Films that contain zinc: selection by ionisation energy

Which of 10 films that contain zinc has an ionisation energy of 5.722 eV, within 0.060 eV? To answer this, the ionisation energy is calculated for one candidate at a time with HSE06@PBE in GPAW. The geometries come from an earlier relaxation with PBEsol.

Earlier calculations give the band gap of each candidate, as listed below.

| candidate | crystal structure | film | band gap (eV) |
|---|---|---|---|
| Mg5Zn2O7(100) | C2/m | 9.4 Å | 3.8 |
| Mg3Zn2O5(010) | Immm | 4.2 Å | 4.0 |
| MgZnHgTe3(100) | Imm2 | 6.7 Å | 2.0 |
| ZnCd2Te3(010) | Imm2 | 6.7 Å | 2.3 |
| MgZn2S3(100) | I-4m2 | 3.8 Å | 4.1 |
| NaZnF3(001) | Pnma | 10.8 Å | 6.2 |
| Zn3Se2O(110) | – | 12 Å, O at the surface | 1.4 |
| MgZn2Te2Se(010) | Imm2 | 4.3 Å | 2.6 |
| Zn3SeS2(010) | Imm2 | 11.6 Å | 3.1 |
| Zn5Te4Se(100) | I-4 | 14.2 Å | 2.1 |

Earlier results for films that contain zinc show that those with a larger band gap mostly have a higher ionisation energy, and this guides the choice.

As a starting point, Zn3SeS2(010) is calculated, giving an ionisation energy of 6.504 eV. Too high a result leads to Zn5Te4Se(100), a candidate with a smaller band gap (2.1 eV). The calculation gives 5.752 eV. The result matches the target of 5.722 eV within the tolerance, so this is the crystal that was looked for.